Among 14 films that contain silver, one was sought with a density of states near the Fermi level of 0.175 states/eV per atom, within 0.020 states/eV per atom. The r2SCAN calculations, run in the unnamed code, took one candidate at a time. The table below shows the mean nearest-neighbour distance for every candidate, taken from earlier calculations.

```
candidate          crystal structure                     film  mean nearest-neighbour distance (Å)
Mg2ZnAg(110)                 Heusler                    9.4 Å                                2.836
Al4In8Cu3Ag3(100)                  –  10 Å, Al at the surface                                2.645
Al3Ag(010)                      P2/c                   11.5 Å                                2.764
Th2Ag(101)                    I4/mcm                   11.3 Å                                3.087
ThAgPO(100)                   P4/nmm                    5.9 Å                                2.411
ZrAg5(110)                    P4/mmm                    6.2 Å                                2.865
Cu2Ag3(101)                   P4/nmm                    8.4 Å                                2.632
Cu2Ag2SnSb(001)                    –  13 Å, Sb at the surface                                2.708
AlCuAg(100)                     Imm2                    6.0 Å                                2.530
In8Cu3Ag3Sn4(100)                  –  10 Å, Sn at the surface                                2.737
Cr2CuAg3O4(10-10)                  –  10 Å, Cu at the surface                                2.013
Al2Ag3(111)                        –  12 Å, Al at the surface                                2.833
Ag2Mo3(100)                     C2/m                   13.6 Å                                2.522
InCu2Ag2Sn(001)                    –  13 Å, In at the surface                                2.705
```

For films that contain silver, earlier results suggested that a larger mean nearest-neighbour distance usually meant a higher density of states near the Fermi level, so the search followed that lead. Mg2ZnAg(110) was calculated first. Its density of states near the Fermi level came to 0.336 states/eV per atom. Since the value was above the target, InCu2Ag2Sn(001) was tried next, with a smaller mean nearest-neighbour distance of 2.705 Å. The result was 0.440 states/eV per atom. The result for InCu2Ag2Sn(001) moved away from the target, against the rule of thumb, so the mean nearest-neighbour distance was not all that counted. The search went on. With the result too high, the next pick was ThAgPO(100), whose mean nearest-neighbour distance was smaller at 2.411 Å. It gave 0.187 states/eV per atom. That was close enough to 0.175 states/eV per atom, so this crystal was the one the search had been looking for. It took three runs.